Using PBEsol in Quantum ESPRESSO 7.5, we calculate the density of 11 crystals that contain carbon one by one until one reaches 14.5 g/cm³ within 0.4 g/cm³. Each candidate comes with a known mean atomic mass, listed below.

```
candidate  structure  mean atomic mass (u)
Li2Mg2CO         R3m                  15.1
HfTa2WC4         R3m                  96.5
NbMo2CN2          Pm                  54.1
VWCO            P3m1                  65.7
Nb4CN3         Pm-3m                  53.2
HfNb2CN2      I4/mmm                  67.4
Hf5TiC6         C2/m                  84.4
Ta5AlSiC3        R3m                  99.6
Nb2AsC      P6_3/mmc                  68.2
ZrTi2CN2        I4mm                  37.8
Ca3VAs2C       P-6m2                  47.6
```

The choice follows a trend in earlier results for crystals that contain carbon: a higher mean atomic mass usually comes with a higher density.

For Li2Mg2CO, the first candidate, we obtain a density of 2.2 g/cm³. The value falls short, so we move to HfTa2WC4, with a higher mean atomic mass of 96.5 u. It returns 14.5 g/cm³. It is the crystal the search is after, so no further candidate is checked.